Worked example: which strain along [100] under uniaxial stress yields the wanted transverse strain for Mn3Ni3Sn2 (Pm)

Our target is a transverse strain of 0.685 % for Mn3Ni3Sn2 (Pm), with a tolerance of 0.070 %. The quantity to vary is the strain along [100] under uniaxial stress. Calculations are done with MACE-MPA-0 in MACE 0.3.16. Only the settings -2.4, -1.2, +1.2 and +2.4 % are available for the calculations.

Step 1: run at +2.4 %. The value is -0.717 %. We have a value that is too low. It is known that a crystal that is stretched in one direction usually shrinks across it. That points the search toward +1.2 %. With +1.2 % we obtain -0.355 %. We draw a straight line through the last two results. It meets the target near -2.2 %. We run at -2.4 %, the closest setting, and get 0.670 %. The result agrees with the target 0.685 % within the tolerance. We stop after three runs.